Problem: for Ti3NbSi2Ge2 (Pmmm), which strain along [001] under uniaxial stress brings the mean nearest-neighbour distance to 2.6148 Å within 0.0010 Å? Each trial is an r2SCAN calculation in GPAW. We may compute the crystal at -2, -1, 0, +1 and +2 % and at no other setting.

A first run at 0 % yields 2.6002 Å.

With the value too low and given that stretching a crystal usually moves its atoms apart, the search moves to +2 %. Result: 2.6151 Å.

This is within the tolerance, and the search stops here, after two runs.

By interpolating between runs, the value 2.6148 Å itself falls at about +1.96 %.